## Adjustment of biaxial strain in the (11-20) plane toward a set density for ScTaS2 (P-3m1)

At which biaxial strain in the (11-20) plane does the density of ScTaS2 (P-3m1) come to 6.98 g/cm³, within 0.02 g/cm³? This was answered with PBE calculations in VASP. Runs were possible only at 0, +1.5, +3 and +4.5 %.

Run 1 was made at 0 % and gave 7.37 g/cm³. It is known that stretching a crystal usually lowers its density. Because the current value was too high, +3 % was chosen next. It gave 7.12 g/cm³.

The last two results, joined by a straight line, pointed to about +4.7 %. The nearest setting was +4.5 %, which gave 6.97 g/cm³. The result fell inside the tolerance, so no further runs were made. The search took three runs.